Aim: find among 14 crystals that contain hafnium one whose density of states near the Fermi level is 0.45 states/eV per atom, within 0.02 states/eV per atom. Candidates are run one by one with MS2 in GPAW. The crystal structures had been relaxed beforehand with r2SCAN.

The mean atomic mass is available for all the candidates, as follows.

```json
[
  {"candidate": "HfTaC2", "structure": "R-3m", "mean atomic mass (u)": 95.9},
  {"candidate": "Hf3Nb3C4", "structure": "P3m1", "mean atomic mass (u)": 86.2},
  {"candidate": "ZrHfC2", "structure": "R-3m", "mean atomic mass (u)": 73.4},
  {"candidate": "ZrHf2MoN4", "structure": "P4mm", "mean atomic mass (u)": 75.0},
  {"candidate": "HfB2", "structure": "P6/mmm", "mean atomic mass (u)": 66.7},
  {"candidate": "ZrHfN2", "structure": "P4/mmm", "mean atomic mass (u)": 74.4},
  {"candidate": "HfAlC2", "structure": "R-3m", "mean atomic mass (u)": 57.4},
  {"candidate": "HfTiC2", "structure": "R-3m", "mean atomic mass (u)": 62.6},
  {"candidate": "HfTaNb2C4", "structure": "Cmmm", "mean atomic mass (u)": 74.2},
  {"candidate": "HfIn2CdO6", "structure": "P-6m2", "mean atomic mass (u)": 61.7},
  {"candidate": "Hf2Si3Ge", "structure": "C2", "mean atomic mass (u)": 85.6},
  {"candidate": "Hf3Cu", "structure": "Cu3Au type", "mean atomic mass (u)": 149.8},
  {"candidate": "HfTaSi", "structure": "P3_212", "mean atomic mass (u)": 129.2},
  {"candidate": "HfTaC2", "structure": "P-6m2", "mean atomic mass (u)": 95.9}
]
```

Earlier results for crystals that contain hafnium show that those with a higher mean atomic mass mostly have a higher density of states near the Fermi level, which guides the choice here.

We begin with HfTiC2. Its density of states near the Fermi level is calculated as 0.13 states/eV per atom. The value falls short, so we pick Hf3Nb3C4, with a higher mean atomic mass of 86.2 u. Result: 0.46 states/eV per atom. That is the one. Two runs in all.